## Crystals that contain germanium: screening by formation energy

Candidates are 11 crystals that contain germanium. Want formation energy at -2.77 eV/atom, within 0.09 eV/atom. r2SCAN in VASP, one at a time. Each candidate already has a calculated volume per atom. The values are below.

| candidate | structure | volume per atom (Å³) |
|---|---|---|
| Y2Au2GeSn | P3m1 | 22.23 |
| GeS2O6 | P2_1/c | 13.02 |
| CdAu2GeS4 | Amm2 | 23.05 |
| Si4GeSn | Imm2 | 22.58 |
| MoSiGe | Fdd2 | 14.22 |
| Ge5Pb3 | C222 | 24.02 |
| Ge2Sn5Pb3 | R3m | 34.81 |
| WSiGeO6 | P2 | 15.92 |
| LaNbSiGeO8 | I-4m2 | 12.38 |
| Cu2HgGeTe4 | I-42m | 28.68 |
| Cs3AuGe4 | Pmmn | 36.74 |

We pick using a trend seen before in crystals that contain germanium. Those with a larger volume per atom mostly have a higher formation energy. The trend is not assumed beyond crystals that contain germanium.

Run 1 is GeS2O6. Its formation energy comes out at -1.36 eV/atom. The value is too high. With a smaller volume per atom of 12.38 Å³, LaNbSiGeO8 is next and gives -2.75 eV/atom. That matches the target of -2.77 eV/atom. This is the crystal we looked for.